At which biaxial strain in the (001) plane does the band gap of ZnS (zinc blende) reach 3.410 eV, to within 0.005 eV? We answer this with HSE06@PBE calculations in GPAW. The structures used here come from an earlier relaxation with PBEsol. We can run the calculations at -1, 0, +1 and +2 %, and at no other settings.

The first run, at 0 %, gives 3.395 eV. This is too low, and one run does not tell us which way to go. A second run at +2 % gives 3.211 eV.

Wrong direction, so we switch to the other side and run at -1 %, obtaining 3.407 eV. This meets the target of 3.410 eV within the tolerance, so no further runs are needed. In total the search took three runs.

The following table gives each of these runs in turn, from first to last.

| strain (%) | band gap (eV) |
|---|---|
| 0 | 3.395 |
| 2 | 3.211 |
| -1 | 3.407 |